At which pressure does the lattice parameter a of NbWMoSi6 (Imm2) come to 3.2175 Å, within 0.0020 Å? Calculations with MACE-MPA-0 in MACE are used to answer this. Calculations are available only at the following settings: 0, 2, 4 and 8 GPa.

At 0 GPa, the first run yields 3.2257 Å. The next run uses 4 GPa and gives 3.2073 Å. This choice follows from the value so far being too high, since pressure usually shortens the lattice parameters.

A straight line through the last two runs reaches the target at about 1.8 GPa. The nearest available setting is 2 GPa, which gives 3.2162 Å. This is within the tolerance, and the search ends after three runs.